The task: find the strain along [0001] under uniaxial stress at which BaSi2 (CdI2 type) has a mean nearest-neighbour distance of 2.7052 Å, within 0.0009 Å. We use OFR2 in VASP for each run. The calculations can be done at -2.4, -1.2, 0, +1.2 and +2.4 %. No other settings are available.

Our first setting is 0 %. It gives 2.7147 Å. With the value too high, we look to what we know: stretching a crystal usually moves its atoms apart. This points to -1.2 %, which gives 2.7099 Å. From the last two runs, a linear estimate puts the target at about -2.4 %. We take -2.4 %, the closest available. It gives 2.7055 Å. That is within the tolerance, so the search stops here.